Calculations with r2SCAN in VASP serve to determine the biaxial strain in the (001) plane at which Cd2HgS3 (I-4m2) reaches a density of 5.649 g/cm³, within 0.005 g/cm³. Calculations can be carried out only at the following settings: -2, -1, 0, +1 and +2 %.

The first run, at +2 %, gives 5.576 g/cm³.

It is known that stretching a crystal usually lowers its density. With the current value too low, the search moves to 0 %, and the run returns 5.620 g/cm³.

Next, a linear estimate through the last two runs gives about -1.3 %, so the run is made at -1 %, the nearest available. It gives 5.648 g/cm³.

This is within the tolerance of the target, and the search ends.